The aim is to find, among 13 crystals that contain lanthanum, one with a density of states near the Fermi level of 0.525 states/eV per atom, give or take 0.020 states/eV per atom. Candidates are calculated one by one with PBEsol in FLEUR MaX-R8.1. Before these calculations, the crystal structures were relaxed with r2SCAN. Each candidate's mean atomic mass is already available. Here they are.

```
candidate                  mean atomic mass (u)
LaNi2B2C (I4/mmm)                            48
NaLaPb2O6 (P4/mmm)                           67
LaAu (Cmcm)                                 168
La3GaO (Pm-3m)                              100
LaPd2Sb2 (P4/nmm)                           119
LaCu2 (P6/mmm)                               89
LaIrSi3 (I4mm)                               83
Ca2LaPC (P4mm)                               52
LaMg3 (Fm-3m)                                53
LaFeO3 (cubic perovskite)                    49
LaNi2Sn2 (I4/mmm)                            99
LaInAg2 (Heusler)                           117
LaPd (Cmcm)                                 123
```

Previous results for crystals that contain lanthanum point to a simple pattern. Where the mean atomic mass is higher, the density of states near the Fermi level is mostly higher as well, and the search follows that. We start with LaFeO3. Its density of states near the Fermi level comes out at 0.474 states/eV per atom. Too low, so the next pick has a higher mean atomic mass. That is LaMg3, at 53 u, and it comes out at 0.538 states/eV per atom. This is the crystal we were looking for, found after two runs.